Screening crystals that contain germanium for a chosen effective electron mass

Which of these 10 crystals that contain germanium has an effective electron mass of 0.16 mₑ? We accept anything within 0.02 mₑ and check candidates one by one with r2SCAN+rVV10 calculations in VASP 6.6.1.

Each candidate's minimum direct gap is already known from earlier calculations, and the table collects them:

| candidate | structure | minimum direct gap (eV) |
|---|---|---|
| Ge4Te3Se | Pmc2_1 | 0.61 |
| ZnGeSn2O4 | Pm | 2.09 |
| HfSiGeO6 | P2 | 5.04 |
| GePS3 | Pc | 2.41 |
| ScGe2BiTe5 | P3m1 | 0.72 |
| GeSe2 | Ibam | 1.26 |
| GeBiSb3S7 | P3m1 | 0.63 |
| Ge2Bi2Te5 | P-3m1 | 0.79 |
| Ba2GeSnF8 | P4mm | 3.91 |
| GeBiSb3Se7 | P3m1 | 0.31 |

Among crystals that contain germanium, earlier results show that a larger minimum direct gap mostly comes with a larger effective electron mass. This guides which candidate we try next.

We begin with GeSe2. The calculation gives 0.47 mₑ.

The result exceeds the target, so a smaller minimum direct gap is needed. Ge4Te3Se has 0.61 eV and gives 0.20 mₑ.

The result exceeds the target. The next choice, GeBiSb3Se7, has a smaller minimum direct gap of 0.31 eV and gives 0.15 mₑ.

So this crystal is the one we wanted, and we are done.